Which of these 17 crystals that contain cadmium has a shear modulus of 59 GPa, within 2 GPa? To find out, we calculate the shear modulus candidate by candidate, with MACE-MPA-0 in MACE 0.3.16. From earlier calculations, the volume per atom of each candidate is already known. The values are listed below.

```
candidate           volume per atom (Å³)
CaCdAsI (Pmm2)                      38.4
MgSc4CdO8 (F-43m)                   12.8
TiCdB2O6 (R-3)                      10.5
ZnCd3O4 (P-43m)                     15.7
Cd2SiSnN4 (Pc)                      14.1
Mg3ZnCd2O6 (C2/m)                   11.1
MgZn4CdO6 (P3)                      13.0
Li2LaCd (Heusler)                   23.5
MgZn2Cd2S5 (R3m)                    23.2
MgCdS2 (P-3m1)                      19.5
Mg2CdHgTe3S (Pmm2)                  33.1
CdHgSeS (Pmm2)                      28.6
ZnAl4CdO8 (F-43m)                   10.3
LiCd3 (Cu3Au type)                  20.6
BaCd3S4 (Pm-3m)                     24.5
Zn6Cd2Se3S5 (P3m1)                  22.9
ZnCd2HgTe4 (Pm)                     34.9
```

The choice is guided by what earlier results show for crystals that contain cadmium. Within this group, a larger volume per atom mostly comes with a lower shear modulus. We start the search with Li2LaCd and obtain 9 GPa. That lies below the target, so we look for a smaller volume per atom. The choice is ZnAl4CdO8, whose volume per atom is 10.3 Å³, and the result is 75 GPa. A linear estimate gives a volume per atom of about 13.5 Å³. Among the remaining candidates, MgZn4CdO6 comes closest at 13.0 Å³. It gives 34 GPa. The last two results give a linear estimate. The target should lie at a volume per atom of about 11.4 Å³. Among those left, Mg3ZnCd2O6 is closest at 11.1 Å³. It yields 64 GPa. We are above the target, and a crystal with a larger volume per atom comes next: MgSc4CdO8, at 12.8 Å³. Its result is 60 GPa. Since this falls within the tolerance, this crystal is the answer, found after five runs.